# Screening antimony-doped crystals for a wanted value of change in volume per atom

Problem: which of 10 antimony-doped crystals has a change in volume per atom of 0.85 %, within 0.20 %? I calculate the change in volume per atom with PBE in VASP, one candidate at a time.

Earlier calculations give the distance to the site's neighbours of each candidate, as listed below.

| candidate | crystal structure | defect | mean distance to neighbours (Å) |
|---|---|---|---|
| TiTaSi2 | Immm | Sb-doped, cell of 32 atoms | 2.962 |
| CdTe | zinc blende | Sb-doped, cell of 32 atoms | 2.787 |
| CsBi2 | cubic Laves | Sb-doped, cell of 24 atoms | 3.445 |
| Mg2SiGeN4 | Pc | Sb-doped, cell of 32 atoms | 2.101 |
| Ge2SiN4 | I-42d | Sb-doped, cell of 28 atoms | 2.100 |
| Mg2SeS | P3m1 | Sb-doped, cell of 36 atoms | 2.770 |
| Si3Ge5 | P3m1 | Sb-doped, cell of 32 atoms | 2.656 |
| HgCdSe2 | P3m1 | Sb-doped, cell of 36 atoms | 2.780 |
| Mg4SiGeO8 | P3m1 | Sb-doped, cell of 28 atoms | 2.360 |
| Ba2ZrTiO6 | Fm-3m | Sb-doped, cell of 40 atoms | 2.139 |

I choose using a trend from earlier results for antimony-doped crystals: where the distance to the site's neighbours is larger, the change in volume per atom is mostly smaller.

The first candidate is Sb-doped Si3Ge5. Its change in volume per atom is 2.82 %.

To bring the value down I need a larger distance to the site's neighbours, so I calculate Sb-doped CdTe (2.787 Å) and find −0.23 %.

Linear estimate: a distance to the site's neighbours of about 2.741 Å. Among the remaining crystals Sb-doped Mg2SeS is closest, with 2.770 Å, and I find 1.61 %.

The result is above the target. Next I try Sb-doped HgCdSe2, whose distance to the site's neighbours is larger (2.780 Å), and obtain 0.96 %.

This crystal is the answer, and I need no further candidates.